Which of 13 crystals of space group P4/nmm reaches a density of 13.652 g/cm³, within 0.200 g/cm³? To answer this, I computed the density of one candidate at a time with PBEsol in VASP. The mean atomic mass of each candidate is already known and is listed in the table below.

```
candidate,mean atomic mass (u)
PrClO,64.12
LiLaSO,48.48
NaAgCl2,50.44
HfGeSe,110.03
VAu,123.96
NdAuSO,97.32
BaAuSF,96.34
WPO5,42.12
ZrVC2,41.55
NaCuS,39.53
CuAgSe,83.46
SrIF,77.84
CaHF,20.03
```

For crystals of space group P4/nmm, previous results indicate that the density is mostly higher when the mean atomic mass is higher. This guided my selection.

1. My first calculation was for CaHF, giving 2.526 g/cm³.
2. With the result too low, I selected HfGeSe, which has a higher mean atomic mass of 110.03 u. It yielded 10.001 g/cm³.
3. Since the result is below the target, the next candidate was VAu, with a higher mean atomic mass of 123.96 u. This gave 13.696 g/cm³.

This matches the target of 13.652 g/cm³ within the tolerance, so the search ended here after three runs.